At which biaxial strain in the (001) plane does the in-plane stress of BaNi2P2 (I4/mmm) reach 1.6 GPa, within 0.2 GPa? I answer this with PET-OMat-S calculations in UPET 0.3.1. The settings I can compute are limited to -2, -1, +1 and +2 %.

At −1 %, the result is −0.8 GPa. My current result is too low, and more stretching needs more tensile stress. I therefore chose +2 % and obtained 1.7 GPa. This meets the target within the tolerance, which ends the search after two runs.